# Target mean nearest-neighbour distance in crystals of space group R-3m that contain copper

The task is to identify which of 10 crystals of space group R-3m that contain copper has a mean nearest-neighbour distance within 0.02 Å of 2.48 Å, calculating the mean nearest-neighbour distance with SevenNet-0 in SevenNet for one candidate at a time. The following table gives the known mean atomic mass of every candidate.

```json
[
  {"candidate": "TaCu", "mean atomic mass (u)": 122.2},
  {"candidate": "NiCu3", "mean atomic mass (u)": 62.3},
  {"candidate": "CuBiF4", "mean atomic mass (u)": 58.1},
  {"candidate": "TlCuF4", "mean atomic mass (u)": 57.3},
  {"candidate": "Ni3Cu", "mean atomic mass (u)": 59.9},
  {"candidate": "CuSbF4", "mean atomic mass (u)": 43.5},
  {"candidate": "CuCrO2", "mean atomic mass (u)": 36.9},
  {"candidate": "CuPF4", "mean atomic mass (u)": 28.4},
  {"candidate": "MnCuS2", "mean atomic mass (u)": 45.7},
  {"candidate": "CuAsF4", "mean atomic mass (u)": 35.7}
]
```

Earlier results show a trend for crystals of space group R-3m that contain copper. Those whose mean atomic mass is higher mostly have a larger mean nearest-neighbour distance, and this guides the selection. First, TlCuF4 is calculated. Its mean nearest-neighbour distance is 2.08 Å. The result falls short of the target. Moving to a higher mean atomic mass, we take NiCu3 (62.3 u), which gives 2.52 Å. Above target, so the search moves to CuBiF4, with a lower mean atomic mass (58.1 u), and obtains 2.34 Å. Too low. Next is Ni3Cu, whose mean atomic mass is higher at 59.9 u. Result: 2.48 Å. This crystal fits the requirement within the tolerance, which completes the search after four runs.